Which of 11 crystals that contain nitrogen has a bulk modulus of 48 GPa, within 6 GPa? The bulk modulus is calculated with r2SCAN in VASP for one candidate at a time.

Listed below is the volume per atom of each candidate, taken from earlier calculations.

```json
[
  {"candidate": "ScAlN2", "structure": "P4/mmm", "volume per atom (Å³)": 10.052},
  {"candidate": "GaN", "structure": "wurtzite", "volume per atom (Å³)": 11.438},
  {"candidate": "Sc3AlN4", "structure": "C2/m", "volume per atom (Å³)": 10.709},
  {"candidate": "ZrSiCN", "structure": "P4/mmm", "volume per atom (Å³)": 11.232},
  {"candidate": "In2PN", "structure": "P-4m2", "volume per atom (Å³)": 20.252},
  {"candidate": "Al4CN2O", "structure": "I-42m", "volume per atom (Å³)": 10.773},
  {"candidate": "Al4SeCN2", "structure": "I-42m", "volume per atom (Å³)": 13.118},
  {"candidate": "Sc2AlGaN4", "structure": "P2/m", "volume per atom (Å³)": 10.149},
  {"candidate": "Ta6CN2", "structure": "P312", "volume per atom (Å³)": 13.465},
  {"candidate": "Sr3BiN", "structure": "Pm-3m", "volume per atom (Å³)": 28.612},
  {"candidate": "Al4PN3", "structure": "P-43m", "volume per atom (Å³)": 12.568}
]
```

Earlier results for crystals that contain nitrogen show that those with a larger volume per atom mostly have a lower bulk modulus, which guides the choice among these candidates.

To begin with, Sc3AlN4 is calculated and yields 220 GPa. That is too high, so a crystal with a larger volume per atom comes next: Sr3BiN, whose volume per atom is 28.612 Å³. It gives 48 GPa. Since this is within the tolerance of the target value, this crystal is the one that was looked for, found after two runs.